### Selecting among films that contain silicon by band gap

Using PBEsol in VASP 6.6.1, we calculate the band gap of 8 films that contain silicon one by one until a value of 3.59 eV, within 0.10 eV, is found.

The mean nearest-neighbour distance of each candidate is known from earlier calculations and is listed below.

| candidate | crystal structure | film | mean nearest-neighbour distance (Å) |
|---|---|---|---|
| Mg2BeSi3N6(110) | – | 10 Å, Be at the surface | 1.76 |
| ZnSiCS(11-20) | – | 8 Å, S at the surface | 1.97 |
| CoNiSiGe(010) | P2_1/m | 6.5 Å | 2.24 |
| Si2CN4(100) | Aea2 | 8.3 Å | 1.48 |
| Cd2Si2SbP3(11-20) | – | 8 Å, Sb at the surface | 2.33 |
| SnGeSiC(11-20) | P3m1 | 5.6 Å | 2.05 |
| NiPdSiGe(110) | Pmm2 | 4.6 Å | 2.41 |
| BeOs2Si(110) | Heusler | 4.1 Å | 2.44 |

Among films that contain silicon, a larger mean nearest-neighbour distance mostly goes with a smaller band gap, according to earlier results. The search uses this trend.

The first candidate is CoNiSiGe(010), with a calculated band gap of 0.00 eV. To raise the result, we select Si2CN4(100), with a smaller mean nearest-neighbour distance of 1.48 Å. Its value is 3.60 eV. This crystal is therefore the one sought, found after two runs.